Calculations with SIESTA, using revPBE+D3(BJ), are performed candidate by candidate in order to find which of 9 crystals that contain tin has a formation energy of -1.0088 eV/atom, within 0.0600 eV/atom. The following table lists the known mean atomic mass of all candidates.

```
candidate     structure  mean atomic mass (u)
Cs2SnPbI6        P4/mmm                 135.3
Sn3N4            P6_3/m                  58.9
MgSnN2              R3m                  42.8
ZnSnN2           Pna2_1                  53.0
Cs2SnPbI5Br        Pmmm                 130.6
La2SnS2N2         P-6m2                  69.8
Cs2SnPbIBr5        Pmmm                 111.8
Cs2SnPbI4Br2       Pmmm                 125.9
Cs2SnPbBr6       P4/mmm                 107.1
```

The choice is guided by earlier results for crystals that contain tin, in which the formation energy is mostly lower where the mean atomic mass is higher.

The calculation for Cs2SnPbI6, the first candidate, yields -1.5392 eV/atom.

To raise the result, a candidate with a lower mean atomic mass is needed, and Cs2SnPbBr6 (107.1 u) is calculated next, giving -1.7341 eV/atom.

That Cs2SnPbBr6 moves the result away from the target indicates that the mean atomic mass is only a partial guide. The search is continued. Being too low, the result points towards a lower mean atomic mass. The choice falls on Sn3N4 (58.9 u), which gives 0.2422 eV/atom.

As the result exceeds the target, the next candidate should have a higher mean atomic mass. La2SnS2N2, with 69.8 u, yields -0.9946 eV/atom.

As the value lies within the tolerance of the target, this crystal is the one sought, found after four runs.